Runs with PBEsol in FLEUR MaX-R8.1 search for the share of Sc replaced by Al that brings the band gap of Sc2O3 (R-3c) to 4.240 eV, within 0.070 eV. The available settings are 0, 25, 50, 75 and 100 %, and nothing in between can be run.

The first run, at 25 %, gives 4.380 eV. Above target. A second run at 50 % is needed to see the direction, and it gives 4.746 eV. The step made things worse. So the next run goes the opposite way, to 0 %, and returns 4.197 eV. Close enough to 4.240 eV. The search stops after three runs.